This section searches for the biaxial strain in the (010) plane at which In4AsN3 (Amm2) has a strain normal to the plane of 1.2 %, within 0.2 %. The runs use GFN1-xTB in tblite 0.8.0. The data set covers -2, -1, +1 and +2 % and no intermediate settings.

The first run, at -2 %, gives 2.2 %.

The value so far is too high. Since a crystal that is stretched in a plane usually gets thinner across it, the next run uses -1 %, which gives 1.1 %.

With the target of 1.2 % met within the tolerance, the search ends.